### Biaxial strain in the (0001) plane as a means of setting the volume per atom of BaTiO3 (R3m)

This entry records the search for the biaxial strain in the (0001) plane at which the volume per atom of BaTiO3 (R3m) reaches 13.794 Å³, within 0.060 Å³. Each run is a PBE calculation performed in Quantum ESPRESSO. Calculations are available only at the following settings: -2.4, -1.2, 0, +1.2 and +2.4 %.

A first calculation at +2.4 % returns 13.981 Å³. So far the result is too high. It is known that stretching a crystal usually gives it more volume. The search therefore moves to +1.2 %, which yields 13.683 Å³. Although the target of 13.794 Å³ lies between the results for +1.2 % and +2.4 %, two adjacent settings, neither result is within the tolerance, and no further setting remains. Of the two, +1.2 % is closer, with 13.683 Å³. A linear estimate places the target at about +1.6 %.